Which of 11 crystals of space group Imm2 that contain germanium has a volume per atom of 22.5 Å³, within 0.6 Å³? The volume per atom is calculated with PBE in GPAW, one candidate at a time.

The mean atomic mass of each candidate is already known:

| candidate | mean atomic mass (u) |
|---|---|
| Ge9Sn | 77.24 |
| Si7Ge3 | 41.45 |
| Si3GeC2 | 30.15 |
| W3Si5Ge | 84.95 |
| BaZrSi2Ge2 | 71.66 |
| Nb2GeSe | 84.35 |
| Si6Ge3Sn2C5 | 42.74 |
| Si4Ge3SnC2 | 47.30 |
| ZrTi2GeO8 | 32.30 |
| Si4GeC5 | 24.50 |
| GeAs2Te3S | 91.05 |

For crystals of space group Imm2 that contain germanium, earlier results link a higher mean atomic mass mostly to a larger volume per atom. The search uses this to choose candidates.

Si3GeC2 comes first and gives 13.4 Å³.

Too low, hence a higher mean atomic mass. BaZrSi2Ge2, at 71.66 u, gives 22.7 Å³.

With the result inside the tolerance of the target, this crystal is the one sought. The search took two runs.